Finding a target effective electron mass within crystals that contain oxygen

Which of 10 crystals that contain oxygen has an effective electron mass of 0.408 mₑ, within 0.010 mₑ? The effective electron mass is calculated for one candidate at a time with MS2 in GPAW. The crystal structures had been relaxed with PBEsol before these calculations.

The band gap of each candidate is known from earlier calculations and is listed in the following table.

```
candidate	band gap (eV)
ZrHfSiO6 (P1)	5.0
HfGe2SnO8 (I-4m2)	2.8
Zr2HfO6 (C2)	4.8
Al6TeO12 (R-3)	3.9
Ga2CoO4 (spinel)	1.4
HfSi2SnO8 (I-4m2)	3.4
SiGeO4 (I-4)	5.2
CaZn3O4 (P-43m)	1.5
MgSnO3 (R-3)	3.1
Mg2ZnO3 (I4/mmm)	2.5
```

In crystals that contain oxygen, as earlier results show, those with a larger band gap mostly also have a larger effective electron mass. The search is directed accordingly.

The search begins with Ga2CoO4. Its effective electron mass is 0.286 mₑ. With the result below the target, we continue with Mg2ZnO3, whose band gap is larger at 2.5 eV. It gives 0.290 mₑ. The value falls short of the target, so we turn to a larger band gap and calculate Al6TeO12 (3.9 eV), which yields 0.516 mₑ. From the last two results, a linear estimate suggests a band gap of about 3.2 eV. We therefore calculate MgSnO3, whose band gap of 3.1 eV is the closest left, and obtain 0.294 mₑ. A linear estimate from the last two results places the target near a band gap of 3.5 eV. The closest remaining candidate is HfSi2SnO8 (3.4 eV), which yields 0.413 mₑ. With this result, the crystal sought has been found, after five runs in total.